The surface energy of films with (11-20) faces and the search for a target value

This section identifies which of 12 films with (11-20) faces has a surface energy of 1.0 J/m², within 0.1 J/m². We calculated candidates one by one with PBEsol in CP2K 2026.2. We list below the mean nearest-neighbour distance of each candidate. The values come from earlier calculations.

| candidate | crystal structure | film | mean nearest-neighbour distance (Å) |
|---|---|---|---|
| Tl3IBr2(11-20) | P-6m2 | 9.1 Å | 3.159 |
| NiCuSb2(11-20) | P-3m1 | 6.1 Å | 2.562 |
| RbYS2(11-20) | R-3m | 4.1 Å | 2.769 |
| Si2GeC(11-20) | R3m | 6.8 Å | 2.013 |
| SnPbSeS(11-20) | R3m | 8.5 Å | 2.731 |
| CoNiSi4(11-20) | R-3m | 3.8 Å | 2.294 |
| GeSnTeSe(11-20) | R3m | 4.2 Å | 2.692 |
| SrTa2O6(11-20) | P-31m | 10.6 Å | 1.967 |
| AlAs(11-20) | wurtzite | 4.0 Å | 2.424 |
| CdPbTe2(11-20) | R-3m | 4.4 Å | 2.859 |
| NiAs(11-20) | NiAs type | 5.5 Å | 2.339 |
| CdSe(11-20) | NiAs type | 4.1 Å | 2.766 |

We guided the choice by a trend seen in earlier results for films with (11-20) faces. Those with a larger mean nearest-neighbour distance mostly show a lower surface energy.

The first candidate is SnPbSeS(11-20). Its surface energy is 0.3 J/m². To raise the result, we chose CoNiSi4(11-20), whose mean nearest-neighbour distance is smaller (2.294 Å). This gives 1.8 J/m². A straight line through the last two results points to a mean nearest-neighbour distance near 2.527 Å. The nearest candidate left is NiCuSb2(11-20) (2.562 Å), and it gives 1.0 J/m². Its value matches 1.0 J/m² within the tolerance, so this crystal is the one we looked for.